Using UPET and PET-OMat-S+D3(BJ), the minimum optical phonon frequency of 10 crystals of two elements is calculated one candidate at a time until a value of 182 cm⁻¹ within 7 cm⁻¹ is found. For each candidate, the volume per atom has been obtained in earlier calculations. The values are as follows.

```
candidate        volume per atom (Å³)
HgTe (P3_221)                  30.440
MoSi2 (P6_422)                 13.072
CrSi2 (P6_422)                 11.455
GaSe (P-6m2)                   24.481
MgTe2 (Pa-3)                   28.362
HgO (Pnma)                     16.935
WSi2 (P6_422)                  13.196
Bi2Te3 (R-3m)                  33.847
Sb2Te3 (Pnma)                  31.801
MoS2 (P6_3/mmc)                17.482
```

For crystals of two elements, earlier results indicate that the minimum optical phonon frequency is mostly lower where the volume per atom is larger. Candidates are chosen accordingly.

1. The first candidate is CrSi2, with a calculated minimum optical phonon frequency of 218 cm⁻¹.
2. As the last value lies above the target, HgO, with a larger volume per atom of 16.935 Å³, follows. It yields 40 cm⁻¹.
3. From a straight line through the two most recent points, a volume per atom of about 12.563 Å³ is expected to meet the target. Among those left, MoSi2 (13.072 Å³) is nearest, and its result is 184 cm⁻¹.

This result is close enough to 182 cm⁻¹, and the crystal is taken as the one sought. In total, three runs were made.